What biaxial strain in the (0001) plane brings the in-plane stress of GaInAsP (R3m) to -1.046 GPa? We accept anything within 0.200 GPa and find it with LDA calculations in VASP 6.6.1. The settings we can run are -1.5, -0.75, +0.75 and +1.5 %, and those are the only ones available to us.

First we try +0.75 %. The result is 1.049 GPa. The value so far is too high. We know that more stretching needs more tensile stress, so the next setting should be on the side this points to. That is -1.5 %, and it gives -2.268 GPa.

The linear estimate from the last two runs is about -0.67 %. We take -0.75 %, the nearest setting we have, which gives -1.107 GPa. This result is close enough to the target of -1.046 GPa, which ends the search.